We seek the share of As replaced by P at which Ga5InSb3As3 (Cm) has a mean nearest-neighbour distance of 2.501 Å, to within 0.004 Å, and determine it with PBE calculations in VASP. Calculations are available only at the following settings: 0, 33.3, 66.7 and 100 %.

Starting at 66.7 %, we find 2.512 Å.
The value is too high. Since one run alone does not show which way to go, we make a second at 0 %, which gives 2.571 Å.
The last step went the wrong way, so the next run is made on the other side, at 100 %. It gives 2.499 Å.
That is within the tolerance, and the search stops here.